### Locating a target formation energy among crystals of space group I-4m2

The question is which of 13 crystals of space group I-4m2 has a formation energy of -3.24 eV/atom, within 0.10 eV/atom. The formation energy is calculated for one candidate at a time with MACE-MPA-0 in MACE.

The table below lists the mean nearest-neighbour distance for each candidate, taken from earlier calculations.

| candidate | mean nearest-neighbour distance (Å) |
|---|---|
| MgNiPCl | 2.45 |
| CdNiPCl | 2.48 |
| Ag3Pd3Sb2 | 2.87 |
| Si3Ge5Pb2 | 2.49 |
| MgGaCu2 | 2.70 |
| LaTaCd2N4 | 2.21 |
| Sc2GeTe2S2 | 2.71 |
| GeBiSbS4 | 2.75 |
| Zr2TiSiO8 | 1.80 |
| LaTi2TaO8 | 1.90 |
| InSb | 3.07 |
| TiMoN | 2.09 |
| Zn2SnO3 | 2.07 |

Earlier results for crystals of space group I-4m2 show that those with a larger mean nearest-neighbour distance mostly have a higher formation energy, and this guides the choice. First in line is MgNiPCl, whose formation energy is -0.53 eV/atom. Since the result is above the target, the next candidate has a smaller mean nearest-neighbour distance. The choice is LaTi2TaO8 (1.90 Å), which gives -3.11 eV/atom. A straight line through the last two results puts the target at a mean nearest-neighbour distance of about 1.87 Å. Of those left, Zr2TiSiO8 comes nearest (1.80 Å), and it gives -3.27 eV/atom. Thus the crystal being looked for is found after three runs.